### Searching films with (101) faces that contain selenium for a target electron affinity

The question is which of 8 films with (101) faces that contain selenium has an electron affinity of 3.663 eV. A tolerance of 0.100 eV is allowed. Each candidate is calculated one at a time with PBEsol in VASP 6.6.1. From earlier calculations we have the following mean nearest-neighbour distances.

\begin{tabular}{lrrr}
\hline
candidate & crystal structure & film & mean nearest-neighbour distance (Å) \\
\hline
InTlSe2(101) & I4/mcm & 7.8 Å & 2.69 \\
Ti2SeO3(101) & – & 10 Å, Se at the surface & 1.93 \\
Gd2SeO2(101) & I4/mmm & 3.6 Å & 2.28 \\
Sc2BiSeBrO3(101) & – & 7 Å, Se at the surface & 2.13 \\
Pt3SeS2(101) & – & 9 Å, Se at the surface & 2.28 \\
ZnIn2Se4(101) & I-42m & 15.3 Å & 2.48 \\
LaBiSe2O(101) & P4/nmm & 7.9 Å & 2.52 \\
Na4SeS(101) & P4/mmm & 3.8 Å & 2.81 \\
\hline
\end{tabular}

Earlier results for films with (101) faces that contain selenium show a pattern. Those with a larger mean nearest-neighbour distance mostly have a smaller electron affinity. This guides the choice.

1. First candidate: ZnIn2Se4(101), with an electron affinity of 4.835 eV.
2. Too high. The next candidate needs a larger mean nearest-neighbour distance. We take InTlSe2(101), at 2.69 Å. The result is 3.648 eV.

The result meets 3.663 eV. So this crystal is the answer.